Calculations with LDA in CP2K are made one candidate at a time to find which of 11 crystals of space group P3m1 has a band gap of 1.63 eV, within 0.08 eV. Earlier calculations give the following values of formation energy for the candidates.

| candidate | formation energy (eV/atom) |
|---|---|
| GaIn3Se2S2 | -0.556 |
| ScGa5N6 | -0.978 |
| Si3GeC4 | -0.088 |
| InBP2 | 0.136 |
| Ga2InBiAs2 | -0.145 |
| Cd2AsCl | -0.369 |
| In3SbP2 | -0.133 |
| Ga7InTe3Se5 | -0.442 |
| Al2GaN3 | -1.440 |
| Zn6Te2Se3S | -0.593 |
| CdSiAs2 | 0.090 |

In earlier results for crystals of space group P3m1, the band gap is mostly smaller when the formation energy is higher. This relation is used to select the next candidate.

For In3SbP2, the first candidate, the band gap comes out as 0.00 eV. Too low. Moving to a lower formation energy, the next candidate is ScGa5N6 (-0.978 eV/atom), with a result of 2.12 eV. The result is too high. The next candidate, Zn6Te2Se3S, has a higher formation energy (-0.593 eV/atom) and gives 0.33 eV. The search ends without a match. From the results so far and the rule that guided the search, the wanted crystal should have a formation energy between -0.978 eV/atom and -0.593 eV/atom, but none of the untried candidates lies in that interval. The closest result was that of ScGa5N6, at 2.12 eV.